At which biaxial strain in the (010) plane does the maximum zone-centre phonon frequency without LO shift of CdHg3O4 (Pm) attain 569.4 cm⁻¹, within a tolerance of 2.0 cm⁻¹? This question is addressed by r2SCAN+D3(BJ) calculations in the unnamed plane-wave code. Calculations could be carried out only at -2, -1, 0, +1 and +2 %.

We begin at -1 %, which gives 596.1 cm⁻¹. The result exceeds the target. As the direction of the dependence is not yet known, a further run at +1 % is performed, yielding 577.2 cm⁻¹. A linear estimate based on the last two runs places the target near +1.8 %. The closest available setting is +2 %, which yields 569.7 cm⁻¹. The value thus meets the target of 569.4 cm⁻¹ within the stated tolerance, and the search ends here after three runs.